Using PBEsol in VASP, we look for the biaxial strain in the (001) plane at which MgIr2O4 (spinel) has a mean nearest-neighbour distance of 2.0601 Å, give or take 0.0010 Å. Calculations are only available at the following settings: 0, +1, +2 and +3 %.

We start at +3 %, which gives 2.0712 Å. So far the result is too high. We know that stretching a crystal usually moves its atoms apart, and that points the search toward +1 %. The run with +1 % gave 2.0571 Å. The target lies between the results at +1 % and +3 %, so we try +2 %, which lies between them. It gives 2.0638 Å. Between +1 % and +2 % the result crosses the target of 2.0601 Å, but there is no setting between them to try, and neither result is within the tolerance. The best we have is +1 %, at 2.0571 Å. A linear estimate puts the crossing near +1.4 %.